Candidates are 13 crystals of space group Pm-3n. Want Young's modulus at 193 GPa, within 10 GPa. PBEsol in VASP, one at a time.

Earlier calculations give the volume per atom of each candidate. They are listed below.

```
candidate  volume per atom (Å³)
Zr3Sn                    21.598
Cr3Sn                    13.240
Cr3Ge                    11.600
Cr3Si                    11.120
W3Si                     14.742
Nb3Ir                    16.673
Mo3Ge                    14.814
Ta3Si                    16.332
PtW3                     15.528
Nb3Sb                    17.928
Ti3Hg                    16.789
V3Sn                     14.717
AlMo3                    14.923
```

We pick using a trend seen before in crystals of space group Pm-3n. Those with a larger volume per atom mostly have a lower Young's modulus. The trend is not assumed beyond crystals of space group Pm-3n.

Run 1 is Cr3Ge. Its Young's modulus comes out at 367 GPa.

Too high. Next comes PtW3, whose volume per atom is larger at 15.528 Å³. Its result is 302 GPa.

Over target, so larger volume per atom next. Candidate Ti3Hg, volume per atom 16.789 Å³. Result: 193 GPa.

This crystal is the one we wanted. Search done after three runs.